Which of 14 crystals of three elements reaches a maximum zone-centre phonon frequency without LO shift of 225.75 cm⁻¹, within 20.00 cm⁻¹? We answer this with MACE-MPA-0 in MACE 0.3.16, calculating one candidate at a time. Earlier calculations supply these values of the mean nearest-neighbour distance for the candidates:

```
candidate,structure,mean nearest-neighbour distance (Å)
Al2NiCu,P4mm,2.48
Al8P7N,R3m,2.29
LaScO3,P-3m1,2.24
HgCdSe2,P3m1,2.71
HfIrAs,half-Heusler,2.65
WMoN2,P3m1,1.98
Mg4As2Te,P4/mmm,2.78
TiCO4,Cmmm,1.75
TiPbSe3,Amm2,2.51
FeCoNi2,Pmma,2.50
CaZn3O4,Pm,2.02
NiSn3P4,I-42m,2.33
TaAsSe4,Cmmm,2.57
TaPdSi,P-62m,2.50
```

For crystals of three elements, earlier results link a larger mean nearest-neighbour distance to a lower maximum zone-centre phonon frequency without LO shift in most cases, and the choice of the next candidate follows this trend. The search begins with TaPdSi, which gives 367.74 cm⁻¹. To bring the value down, the next candidate is HgCdSe2, with a larger mean nearest-neighbour distance of 2.71 Å. It gives 160.35 cm⁻¹. A straight line through the last two results puts the target at a mean nearest-neighbour distance of about 2.64 Å. Among the remaining candidates, HfIrAs comes nearest (2.65 Å), and it gives 165.37 cm⁻¹. The result falls short of the target. We pick TaAsSe4, with a smaller mean nearest-neighbour distance of 2.57 Å, and obtain 207.25 cm⁻¹. With this result inside the tolerance, the search is complete.